To identify which of 14 crystals that contain copper reaches a Young's modulus of 98.3 GPa, within 4.0 GPa, the candidates are calculated in turn with EAM in LAMMPS 22 Jul 2025.

The table below lists the volume per atom of the candidates as known from earlier calculations.

```
candidate	volume per atom (Å³)
Fe5Cu3 (R-3m)	11.890
Co7Cu (P4/mmm)	11.242
NiCu2Ag (P-3m1)	13.360
Cu6AuPt (Fm-3m)	12.375
Co2Ni2Cu (Immm)	11.182
FeCu (P4/mmm)	11.988
Co2Cu2Ag (C2/m)	12.868
Co3Cu3Pt2 (P4mm)	11.854
Co3Ni4Cu (P2/m)	11.097
FeNi2Cu (R3m)	11.335
AlNiCu2 (P3m1)	12.605
Co4NiCu (Cm)	11.215
CoCu3 (R-3m)	11.652
Cu5Pt (P-3m1)	12.178
```

Earlier results for crystals that contain copper show that a larger volume per atom mostly goes with a lower Young's modulus. This is used to guide the choice.

1. As the first candidate, Co2Cu2Ag is calculated, and its Young's modulus comes out as 86.8 GPa.
2. The result falls short of the target, and a candidate with a smaller volume per atom is therefore chosen, namely Cu6AuPt (12.375 Å³). It yields 100.5 GPa.

This crystal matches the target of 98.3 GPa, and the search is stopped.